We search 16 crystals that contain copper for a mean nearest-neighbour distance of 2.8120 Å, allowing 0.0200 Å. The candidates are calculated one after another with PET-OMat-S, using UPET. Each candidate's mean atomic mass is already available, as the table shows.

| candidate | structure | mean atomic mass (u) |
|---|---|---|
| AlNiCuAg | F-43m | 64.3 |
| MgCu2O3 | P3m1 | 33.2 |
| TiNiCuW | F-43m | 88.5 |
| Al3GaCu2 | Pmmm | 46.3 |
| CuGe2 | Fmmm | 69.6 |
| Cu2SnTe3 | Cc | 104.8 |
| Cu4Ru | R-3m | 71.1 |
| CuAuPd4Sn2 | Pmmm | 115.5 |
| ZrTiCu2 | Pmma | 66.5 |
| RbVCuN2 | P-4m2 | 45.6 |
| InCuSe2 | I-42d | 84.1 |
| TiCoCu | Imma | 56.8 |
| Al2NiCu2Rh3 | Fmm2 | 68.6 |
| Co2Cu3IrWMo | Pm | 97.6 |
| InCuAu2Sn2 | Immm | 135.0 |
| AlCuPt | I4mm | 95.2 |

In crystals that contain copper, as earlier results show, the mean nearest-neighbour distance is mostly larger where the mean atomic mass is higher. This points to which candidate to take.

1. First, RbVCuN2 is calculated. The result is 2.1872 Å.
2. This is too low, so the next candidate should have a higher mean atomic mass: InCuAu2Sn2, with 135.0 u. It gives 2.8213 Å.

Its value matches the target of 2.8120 Å within the tolerance, and the search stops after two runs.